Our aim is a volume per atom of 11.054 Å³ for CoNi (WC type), within 0.030 Å³. The setting to vary is the share of Ni replaced by Fe, and each run is a SevenNet-l3i5 calculation in SevenNet 0.13.0. Runs can be done at 0, 25, 50 and 75 %, but not at any setting in between or beyond.

Our starting point is 0 %, which gives 10.752 Å³. The first run used the setting at one end of the range, and its value came out too low. That leaves only settings on one side, so the next run uses 50 %. It gives 11.047 Å³. That meets the target of 11.054 Å³. The search is complete after two runs.